# CrBr3 (single layer): maximum atomic spin moment controlled by share of Br replaced by Cl

Target: a maximum atomic spin moment of 2.661 μB ± 0.004 μB for CrBr3 (single layer). Setting varied: share of Br replaced by Cl. Method: PBEsol, run in Quantum ESPRESSO 7.5. Only the settings 0, 33.3, 50, 83.3 and 100 % are available for runs.

First run: 0 %, giving 2.767 μB. With the first run at the edge of the range already too high, the remaining candidates all lie on one side. The next is 50 %, with 2.659 μB. That is within the tolerance. The search stops here, after two runs.